For KAuSeO6 (P312), the question is which pressure yields a minimum direct gap of 1.54 eV within 0.01 eV. Calculations with PBE, carried out in VASP 6.6.1, provide the answer. No settings other than 0, 4, 8 and 12 GPa were considered in the runs.

Starting at 0 GPa, the result is 1.47 eV. With the extreme setting already giving too low a value, the search can only proceed in one direction. The next run therefore uses 4 GPa, and the value it gives is 1.55 eV. This meets the target of 1.54 eV within the tolerance, which concludes the search after two runs. An interpolation between the runs places the exact value of 1.54 eV near 3.50 GPa.